We look for the biaxial strain in the (001) plane at which Si (diamond) has a phonon-limited electron mobility at 300 K normal to the strained plane of 474.1 cm²/(V s), within 5.0 cm²/(V s). The runs use PBEsol in Quantum ESPRESSO. The mobility also draws on other calculations: HSE06 bands from VASP, and GGA electron–phonon couplings from Quantum ESPRESSO. The set of settings for which results can be obtained is limited to -1, 0, +1 and +2 %.

At -1 %, the first run yields 2413.3 cm²/(V s). The first run lies at a limit of the range, and its result is too high. Only one direction is left. The run at 0 % gives 1474.0 cm²/(V s).

A straight line through the last two runs reaches the target at about +1.1 %. The nearest available setting is +1 %, which gives 476.9 cm²/(V s). The result lies within the tolerance, and the search stops here, after three runs.